### Searching crystals that contain germanium for a given Debye temperature

Our goal is to find, among 14 crystals that contain germanium, a crystal with a Debye temperature of 445.3 K, to within 20.0 K. The Debye temperature is calculated with MACE-MPA-0 in MACE, one candidate at a time. The table below lists the mean nearest-neighbour distance for each candidate, taken from earlier calculations.

```
candidate             structure  mean nearest-neighbour distance (Å)
CoNi2Si4Ge2                Imm2                                2.357
Pt2SiGe                    P4mm                                2.477
Co2NiIrGe4                   Pm                                2.385
Si6GeSnC4                    P1                                2.020
TaWGe4                   P4/mmm                                2.741
YMn6Si2Ge2Sn2            P6/mmm                                2.596
GeCO4                        Cc                                1.511
Ba3GeS4                   Pm-3m                                3.139
PtIrGe2                  Pmn2_1                                2.503
Ge2SiN4                  spinel                                1.863
Ni4Si3Ge                     R3                                2.373
TaSi3Ge2C2                   Cm                                2.051
GeSiO3         cubic perovskite                                1.962
WGeO5                        Pm                                1.887
```

We can use a trend from earlier results: among crystals that contain germanium, when the mean nearest-neighbour distance goes up, the Debye temperature mostly goes down. So when the Debye temperature should be lower, we pick a candidate whose mean nearest-neighbour distance is larger. We begin with Ba3GeS4. The calculation gives 260.1 K. As the result falls short of the target, YMn6Si2Ge2Sn2, with a smaller mean nearest-neighbour distance of 2.596 Å, is calculated next and gives 438.6 K. That matches the target of 445.3 K, and we can stop after two runs.